This search covers 11 indium-doped crystals. The target is a substitution energy of 0.96 eV, within 0.20 eV, and each candidate gets its own PET-OMat-S run in UPET.

For each candidate, the distance to the site's neighbours is known from earlier calculations:

```
candidate,crystal structure,defect,mean distance to neighbours (Å)
WMoTe4,–,"In-doped, sheet, cell of 36 atoms",3.108
Si7Ge,R3m,"In-doped, cell of 32 atoms",2.553
MgGePb2N4,I-4,"In-doped, cell of 32 atoms",2.182
Si5GeSnC5,R3,"In-doped, cell of 24 atoms",2.185
ZrHfO4,Cmmm,"In-doped, cell of 24 atoms",2.185
GaAlP2,R3m,"In-doped, cell of 28 atoms",2.582
GeSiC2,P-4m2,"In-doped, cell of 32 atoms",2.166
SiGe,P-6m2,"In-doped, cell of 36 atoms",2.577
Al2GaAs3,P3m1,"In-doped, cell of 48 atoms",2.614
Sc2Si2O7,C2/m,"In-doped, cell of 33 atoms",2.209
Sn3PbSe4,Pm-3m,"In-doped, cell of 32 atoms",3.068
```

Earlier results for indium-doped crystals show that a larger distance to the site's neighbours mostly goes with a lower substitution energy. This guides the choice.

First candidate: In-doped Al2GaAs3, with 0.36 eV.

This is too low, so we pick a crystal with a smaller distance to the site's neighbours: In-doped Si7Ge, at 2.553 Å. It gives 1.21 eV.

From the last two results, a straight line gives about 2.571 Å for the distance to the site's neighbours. We take In-doped SiGe (2.577 Å) and get 0.90 eV.

This crystal fits, and the search is done after three runs.